### A search over the biaxial strain in the (001) plane for a given volume per atom of TiTaCo12W2 (Amm2)

We wanted to find the biaxial strain in the (001) plane at which the volume per atom of TiTaCo12W2 (Amm2) came to 11.41 Å³, within 0.02 Å³, and answered this with PET-OMat-S calculations in UPET 0.3.1. Only -1.5, -0.75, 0, +0.75 and +1.5 % were open to calculation, so the answer had to be chosen from among these values.

Starting at 0 %, we found 11.65 Å³. Given a value that was too high, and given that stretching a crystal usually gives it more volume, the search moved to -0.75 %. The calculation returned 11.53 Å³. A straight line through the last two runs reached the target at about -1.50 %. The nearest available setting was -1.5 %, which gave 11.41 Å³. The result was close enough to 11.41 Å³, within the tolerance, and the search stopped here.